# Selecting from crystals of two elements by shear modulus

This search covers 10 crystals of two elements, and the aim is a shear modulus of 71.69 GPa within 3.00 GPa. Candidates are calculated one by one with SevenNet-l3i5 in SevenNet. For each candidate, the volume per atom is already known from earlier calculations:

```
candidate	structure	volume per atom (Å³)
Co5Pd	P-6m2	11.812
Li2S	P6_3/mmc	14.319
Te3Se	Im-3m	29.846
TiPd3	Cu3Au type	15.167
PtSi	rock salt	16.413
CuRu3	P4/mmm	13.559
NbP	rock salt	16.390
Fe5B2	C2/c	9.615
LiMg	CsCl type	20.168
MoN	wurtzite	12.050
```

The choice draws on earlier results for crystals of two elements: those with a larger volume per atom mostly show a lower shear modulus.

First in line is MoN, whose shear modulus is 46.19 GPa. Since the result is below the target, the next candidate has a smaller volume per atom. The choice is Fe5B2 (9.615 Å³), which gives 82.51 GPa. The last two results, joined by a straight line, point to a volume per atom near 10.340 Å³. Next is Co5Pd, whose volume per atom of 11.812 Å³ is closest, and it gives 69.95 GPa. Here the search stops, since this crystal meets the target within the tolerance.